Which of 11 crystals that contain phosphorus has a minimum optical phonon frequency of 56 cm⁻¹, within 2 cm⁻¹? The minimum optical phonon frequency is calculated for one candidate at a time with PBEsol in the unnamed plane-wave code. The table below lists the mean nearest-neighbour distance of each candidate, taken from earlier calculations.

| candidate | mean nearest-neighbour distance (Å) |
|---|---|
| Ga2CuPSe2 (I-4m2) | 2.3641 |
| In4SbAs2P (P3m1) | 2.6288 |
| MgCdGe2P4 (I-4) | 2.3828 |
| Al2AsP (Pmn2_1) | 2.3889 |
| Al3Ga2InP6 (Pm) | 2.3704 |
| B7Sb2As2P3 (R3m) | 2.0290 |
| YInPt2P (P4/nmm) | 2.6293 |
| Al2In3SbP4 (Cm) | 2.4599 |
| In5SbAs3P (R3m) | 2.6256 |
| In2AsP (I-42d) | 2.5709 |
| In2CuPSe2 (I-4m2) | 2.4690 |

Among crystals that contain phosphorus, a larger mean nearest-neighbour distance has mostly gone with a lower minimum optical phonon frequency in earlier results, and the search uses this as a guide.

1. The first candidate is In5SbAs3P, with a minimum optical phonon frequency of 27 cm⁻¹.
2. This is too low, so a crystal with a smaller mean nearest-neighbour distance comes next: Al3Ga2InP6, whose mean nearest-neighbour distance is 2.3704 Å. It gives 59 cm⁻¹.
3. A straight line through the last two results puts the target at a mean nearest-neighbour distance of about 2.3943 Å. Of the candidates left, Al2AsP comes nearest (2.3889 Å), and it gives 87 cm⁻¹.
4. Contrary to the rule of thumb, the result for Al2AsP is further from the target. The mean nearest-neighbour distance alone does not settle the matter, and the search proceeds. With the value above the target, In2AsP is tried next for its larger mean nearest-neighbour distance of 2.5709 Å. The result is 55 cm⁻¹.

That is close enough to 56 cm⁻¹, so the search stops after four runs.